The task is to pick, from 13 crystals of space group P3m1, the one whose effective electron mass is 0.18 mₑ within 0.01 mₑ. We work through the candidates one by one, using GLLB-SC in GPAW 26.7.0. The structures used here were relaxed beforehand with r2SCAN, another method. The following table collects the minimum direct gap of each candidate from earlier calculations.

| candidate | minimum direct gap (eV) |
|---|---|
| BeCd2SeS2 | 2.01 |
| CdPbTe2 | 2.07 |
| Zn5HgS6 | 2.03 |
| ZnHgS2 | 1.06 |
| MgGeSnS3 | 0.90 |
| MgZn3O4 | 3.00 |
| MgZnCd4S6 | 2.75 |
| ZnCd3Te2Se2 | 0.82 |
| MgZnHgS3 | 1.95 |
| CdPbSe2 | 2.54 |
| ZnTe | 1.96 |
| MgZnTeSe | 1.20 |
| CdPbS2 | 3.09 |

For crystals of space group P3m1, earlier results suggest that a larger minimum direct gap usually goes with a larger effective electron mass. This helps us decide which candidate to try.

Our first calculation is for CdPbSe2, with a result of 0.40 mₑ. The result is above the target. Following the rule of thumb, we move to a smaller minimum direct gap and choose MgZnTeSe (1.20 eV), which gives 0.14 mₑ. Since the value falls short, we look for a larger minimum direct gap. MgZnHgS3 has 1.95 eV, and its result is 0.18 mₑ. This lies within the tolerance, so the search ends with this crystal.